The question here is which of 8 films with (110) faces that contain selenium has a density of states near the Fermi level of 0.425 states/eV per atom, within 0.030 states/eV per atom. We calculate the density of states near the Fermi level for one candidate at a time, using PBE in the unnamed plane-wave code. The candidates and their mean nearest-neighbour distance, as known from earlier calculations, are these:

| candidate | crystal structure | film | mean nearest-neighbour distance (Å) |
|---|---|---|---|
| MgZnSe2(110) | P4/mmm | 8.2 Å | 2.65 |
| Cd2TeSe(110) | – | 8 Å, Te at the surface | 2.81 |
| La2In4Te3Se3(110) | – | 9 Å, La at the surface | 3.04 |
| Ag5Se3S2(110) | – | 10 Å, S at the surface | 2.46 |
| Ag5Se3Br2(110) | – | 10 Å, Br at the surface | 2.56 |
| Ag5Te2Se3(110) | – | 10 Å, Te at the surface | 2.60 |
| AgSe(110) | zinc blende | 10.5 Å | 2.54 |
| CdSe(110) | – | 8 Å, Se at the surface | 2.69 |

In films with (110) faces that contain selenium, as earlier results show, the density of states near the Fermi level mostly decreases as the mean nearest-neighbour distance becomes larger. This served as our guide in the search.

1. For CdSe(110), the first candidate, the calculated density of states near the Fermi level is 0.070 states/eV per atom.
2. Since the value is too low, the next choice is Ag5Se3S2(110), with a smaller mean nearest-neighbour distance of 2.46 Å. Its result is 0.968 states/eV per atom.
3. A linear estimate from the last two results gives a mean nearest-neighbour distance of about 2.60 Å. The closest remaining candidate is Ag5Te2Se3(110), at 2.60 Å. It gives 0.872 states/eV per atom.
4. Too high, so we move to a larger mean nearest-neighbour distance. The candidate MgZnSe2(110) has 2.65 Å and gives 0.101 states/eV per atom.

After four runs, the search ends without a match. The results so far and the rule that guided the search both point to a wanted crystal with a mean nearest-neighbour distance between 2.60 Å and 2.65 Å, but none of the candidates not yet tried falls in that range. The closest result was that of MgZnSe2(110), at 0.101 states/eV per atom.